Calculations with r2SCAN+D4 in VASP, done one candidate at a time, are used to find which of 11 crystals that contain selenium has an effective electron mass of 0.71 mₑ within 0.02 mₑ. Relaxed structures served as input, obtained beforehand with PBE+D3(BJ). From earlier calculations, the minimum direct gap of every candidate is already known:

| candidate | structure | minimum direct gap (eV) |
|---|---|---|
| Al8Te3Se3S2 | P3m1 | 1.8 |
| Li2Be2SeC | P4mm | 2.3 |
| BiSbTeSe2 | R3m | 0.6 |
| Al4Se3S | P3m1 | 2.7 |
| GaSe | P6_3mc | 1.3 |
| InSb3Se3S3 | R3m | 0.4 |
| Ga3InTeSe3 | P3m1 | 0.8 |
| In4TeSeS2 | P3m1 | 0.4 |
| Ga2In4Se5S | Cm | 0.9 |
| Al2SeS | P6_3mc | 2.7 |
| Bi2Sb2Te3Se3 | Pm | 0.5 |

Among crystals that contain selenium, a larger minimum direct gap has mostly gone with a larger effective electron mass in earlier results, and the search uses this to choose.

GaSe comes first. Its effective electron mass is 0.13 mₑ. The value is below the target. A candidate with a larger minimum direct gap, Al4Se3S at 2.7 eV, gives 0.70 mₑ. The search ends here, since this crystal meets the target of 0.71 mₑ.